# Finding a crystal with a set maximum zone-centre phonon frequency without LO shift among crystals that contain tin

To find the crystal among 11 crystals that contain tin whose maximum zone-centre phonon frequency without LO shift is 238 cm⁻¹, within 30 cm⁻¹, the candidates were calculated one by one with the unnamed code at the PBEsol level.

The bulk modulus of each candidate is already known from earlier calculations and is listed in the table below.

| candidate | structure | bulk modulus (GPa) |
|---|---|---|
| Si2GeSn3N8 | Cm | 215.5 |
| Nb8Sn | I4/mmm | 172.2 |
| PdSn2 | fluorite | 93.0 |
| AuSn | NiAs type | 90.1 |
| RhSn2 | fluorite | 114.6 |
| CuAuPd4Sn2 | Pmmm | 161.7 |
| Si4SnC5 | P3m1 | 198.1 |
| Cu2ZnSnS4 | I-42m | 80.0 |
| Si3Ge2SnN8 | Cc | 183.6 |
| Sn3Sb | I-42d | 57.0 |
| SnSiO4 | F-43m | 110.1 |

Among crystals that contain tin, previous results suggest that when the bulk modulus is higher, the maximum zone-centre phonon frequency without LO shift is mostly higher too, so this relation was used to select candidates. Starting with Si2GeSn3N8, the maximum zone-centre phonon frequency without LO shift comes out as 862 cm⁻¹. The value is above the target, so the search moves to a candidate with a lower bulk modulus. This is RhSn2, whose bulk modulus is 114.6 GPa, and it gives 163 cm⁻¹. The result is too low, which points to a higher bulk modulus. The next candidate is therefore CuAuPd4Sn2, with a bulk modulus of 161.7 GPa, and it gives 201 cm⁻¹. The last two results give a straight line that reaches the target at a bulk modulus of roughly 207.6 GPa, and Si4SnC5, whose bulk modulus of 198.1 GPa is nearest among those left, gives 920 cm⁻¹. According to a straight line through the last two results, a bulk modulus of about 163.6 GPa should meet the target. The closest of the remaining crystals is Nb8Sn, with 172.2 GPa, which gives 223 cm⁻¹. That is within the tolerance, which identifies this crystal as the one being searched for.